We want to find the share of P replaced by As at which AlIn4SbP4 (I-4) has a formation energy of -0.220 eV/atom, give or take 0.001 eV/atom. To get there we run PET-OMAD-S calculations in UPET. Keep in mind that runs are possible only at 0, 25, 50, 75 and 100 %, and at no other setting.

We begin at 75 %, which gives -0.210 eV/atom. That is too high, and from one run we can't tell which way to go. So we try 25 % as well, which gives -0.218 eV/atom. The last step helped but didn't go far enough. At 0 %, further along, we get -0.223 eV/atom. There is no setting left to try. Between 0 % and 25 %, which are neighbours, the result passes -0.220 eV/atom, but both runs fall outside the tolerance. We report 25 % as the closest, with -0.218 eV/atom, and note that a straight line between the two results gives about 15 %.